### Locating a target maximum zone-centre phonon frequency without LO shift within crystals that contain calcium

Among 8 crystals that contain calcium, one with a maximum zone-centre phonon frequency without LO shift of 828.98 cm⁻¹, within 40.00 cm⁻¹, is sought. The maximum zone-centre phonon frequency without LO shift is calculated for one candidate at a time at the r2SCAN+D3(BJ)-ATM level with the unnamed code.

Known values of the mean atomic mass are given for all candidates in the following table.

```json
[
  {"candidate": "CaCO3", "structure": "R-3c", "mean atomic mass (u)": 20.02},
  {"candidate": "SrCaTi2O6", "structure": "I-42m", "mean atomic mass (u)": 31.94},
  {"candidate": "CaTe", "structure": "rock salt", "mean atomic mass (u)": 83.84},
  {"candidate": "CaC2", "structure": "C2/m", "mean atomic mass (u)": 21.37},
  {"candidate": "CaGaAsO", "structure": "P6_3mc", "mean atomic mass (u)": 50.18},
  {"candidate": "CaInAsO", "structure": "P6_3mc", "mean atomic mass (u)": 61.45},
  {"candidate": "CaCdSn2P4", "structure": "I-4", "mean atomic mass (u)": 64.23},
  {"candidate": "CaAlAsO", "structure": "P6_3mc", "mean atomic mass (u)": 39.50}
]
```

In previous results for crystals that contain calcium, the mean atomic mass and the maximum zone-centre phonon frequency without LO shift tend to move in opposite directions, so a higher mean atomic mass is taken to indicate a lower maximum zone-centre phonon frequency without LO shift when candidates are selected. For CaC2, chosen as the starting candidate, the maximum zone-centre phonon frequency without LO shift is found to be 1937.63 cm⁻¹. As the result is too high, CaCdSn2P4 is calculated next, its mean atomic mass of 64.23 u being higher. It yields 353.53 cm⁻¹. From a straight line through the two most recent results, a mean atomic mass of about 51.37 u is expected to meet the target. CaGaAsO (50.18 u) comes closest among those left and gives 646.52 cm⁻¹. The target is estimated at a mean atomic mass of about 41.43 u by a straight line through the last two points, and CaAlAsO, with 39.50 u, is the closest remaining choice. It gives 801.88 cm⁻¹. This crystal is therefore the one sought, and the search was ended after four runs.